The question was at which strain along [0001] under uniaxial stress the static permittivity of MgZnO2 (R-3m) reached 15.76, within 0.05. It was answered with PBEsol calculations in VASP 6.6.1. Runs were available for -3, -2, -1 and 0 %, and only for these.

Starting at 0 %, the calculation returned 16.16. Next came -1 %, which gave 15.76. It was chosen because the first run, made at an extreme setting, had given a value that was too high, leaving settings on one side only. The search ended here, since the result was within the tolerance.